For NbSbBr (P3m1), the question is which biaxial strain in the (0001) plane brings the Fermi velocity to 3.230 ×10⁵ m/s, within 0.030 ×10⁵ m/s. Runs with PBE+D3(BJ) in GPAW settle it. Only a discrete set of settings can be examined here, namely -1, -0.5, 0, +0.5 and +1 %.

A first calculation at +0.5 % yields 3.416 ×10⁵ m/s. The value is too high. Since one run alone does not show which way to go, we make a second at 0 %, which gives 3.580 ×10⁵ m/s. A straight line through the last two runs reaches the target at about +1.07 %. The nearest setting available is +1 %, which gives 3.248 ×10⁵ m/s. This lies within the tolerance of the target, so the search ends after three runs.